Which of 14 crystals of three elements has a minimum direct gap of 0.87 eV, within 0.10 eV? The search answers this by calculating one candidate at a time with LDA in SIESTA. These calculations start from structures relaxed with r2SCAN+rVV10.

The table below lists the known mean atomic mass of each candidate.

| candidate | mean atomic mass (u) |
|---|---|
| TiPt2S6 (P-31m) | 70 |
| Si3SnO6 (R3) | 30 |
| WMo3Se8 (Imm2) | 92 |
| TiGeO3 (R-3) | 34 |
| Sc2Ge2Se5 (P-3m1) | 70 |
| GeSnS3 (P2_1/c) | 58 |
| HfPtS4 (C2/m) | 84 |
| W4Te7Se (Pm) | 142 |
| ZrPtS4 (C2/m) | 69 |
| AlBN2 (Pmma) | 16 |
| GaBN2 (Pmma) | 27 |
| Mo4TeS7 (R3m) | 61 |
| MgH2O2 (P-3m1) | 12 |
| GaBN2 (Aem2) | 27 |

Within crystals of three elements, the minimum direct gap is mostly smaller where the mean atomic mass is higher. This rule from earlier results directs the search. The search starts with AlBN2. The result is 2.84 eV. The value is above the target. The next candidate should have a higher mean atomic mass. HfPtS4 has 84 u, and it gives 0.73 eV. The target is higher than this. A lower mean atomic mass is needed. Sc2Ge2Se5, with 70 u, yields 0.81 eV. This is within the tolerance. This crystal is the one sought.